The question is which of 11 crystals of space group R-3 that contain oxygen has a band gap of 7.048 eV, to within 0.200 eV. The band gap is calculated for one candidate at a time with GLLB-SC in GPAW. Before these calculations, all structures were relaxed with PBEsol. Known values of mean atomic mass for all candidates:

```
candidate  mean atomic mass (u)
SiSn3O8                   42.68
CaCdC2O6                  27.25
NaNbO3                    32.78
Li8PbO6                   23.91
LiNbO3                    29.57
In2O3                     55.53
Li8SnO6                   18.01
IClO                      59.45
CdSnO3                    55.82
KNbO3                     36.00
Ca3WO6                    40.01
```

For crystals of space group R-3 that contain oxygen, earlier data show a smaller band gap mostly accompanying a higher mean atomic mass. That trend informs which candidate comes next.

A first run on Li8PbO6 returns a band gap of 4.696 eV. The value falls short, so we pick Li8SnO6, with a lower mean atomic mass of 18.01 u. Result: 7.135 eV. That matches the target of 7.048 eV. Search closed after two runs.